Target: a refractive index of 2.01 for Si2N2O (Cmc2_1), within 0.01. The setting varied is share of Si replaced by Ge, and each run is carried out with PBEsol in the unnamed plane-wave code. No intermediate settings are available, as runs are limited to 0, 25, 50, 75 and 100 %.

A first calculation at 75 % returns 1.99.

The result falls short of the target. To establish the direction, a further run is made at 100 %, returning 2.04.

As the neighbouring settings 75 % and 100 % bracket 2.01 but both miss the tolerance, the search closes without a result. The nearest value is 1.99, obtained at 75 %, and a straight line between the two results meets the target at approximately 85 %.